Matching a prescribed ionisation energy within a set of films with (100) faces

Which of 13 films with (100) faces has an ionisation energy of 5.4 eV, within 0.1 eV? I calculate the ionisation energy candidate by candidate with PBEsol in VASP. Earlier calculations give the following band gap for the candidates.

| candidate | crystal structure | film | band gap (eV) |
|---|---|---|---|
| K2MgCl4(100) | I4/mmm | 12.3 Å | 4.41 |
| Mg4CdS5(100) | I-4m2 | 8.1 Å | 2.63 |
| MgCd4Se4S(100) | Imm2 | 4.3 Å | 2.01 |
| AgAuTe(100) | Cmcm | 4.4 Å | 1.84 |
| PbHBrO(100) | Pnma | 3.6 Å | 2.59 |
| In3AsPN(100) | Imm2 | 4.0 Å | 0.37 |
| Cd3Br4F2(100) | I4/mmm | 7.9 Å | 2.33 |
| AlGa4P5(100) | I-4m2 | 5.8 Å | 0.31 |
| YSc2In3N6(100) | – | 10 Å, Y at the surface | 0.27 |
| BaSrHf2O6(100) | I-42m | 5.8 Å | 3.57 |
| RbNaLi2O2(100) | Pmn2_1 | 3.4 Å | 1.60 |
| BaSrCu2O3(100) | – | 13 Å, Sr at the surface | 1.54 |
| BaSrO4(100) | Pmn2_1 | 5.1 Å | 2.45 |

Earlier results for films with (100) faces show that those with a larger band gap mostly have a higher ionisation energy. I use this to guide the choice of the next candidate. Run 1: BaSrCu2O3(100), with an ionisation energy of 3.8 eV. Since the result falls short of the target, I choose Mg4CdS5(100), with a larger band gap of 2.63 eV. It yields 6.2 eV. I estimate with a straight line through the last two results that the target lies at a band gap of about 2.27 eV. The nearest remaining candidate, Cd3Br4F2(100) (2.33 eV), gives 7.1 eV. For Cd3Br4F2(100), the value went the wrong way, contrary to the rule of thumb, so the band gap does not decide everything. I go on. With the result above the target, I go to a smaller band gap and calculate RbNaLi2O2(100) (1.60 eV). It gives 2.9 eV. Linear estimate from the last two results: the target at a band gap near 2.03 eV. The closest remaining candidate is MgCd4Se4S(100), with 2.01 eV, and it yields 5.8 eV. A straight line through the last two results puts the target at a band gap of about 1.95 eV. Among the remaining candidates, AgAuTe(100) comes nearest (1.84 eV). It gives 5.4 eV. With this crystal the target is met, and I end the search after six runs.